The aim was to find the pressure that brings the density of GePb3C2 (P3m1) to 9.503 g/cm³, within 0.020 g/cm³. I calculated it with PBEsol in Quantum ESPRESSO 7.5. The answer has to come from runs at 0, 1, 2 and 3 GPa, as I cannot run at any other setting.

At 1 GPa, the first run gives 9.233 g/cm³. So far the value is too low. Since pressure raises the density, I moved to 2 GPa, which gives 9.368 g/cm³. The linear estimate from the last two runs is about 3.0 GPa. I used 3 GPa, the nearest setting available, and it gives 9.492 g/cm³. The result meets the target of 9.503 g/cm³ within the tolerance, so the search ends after three runs.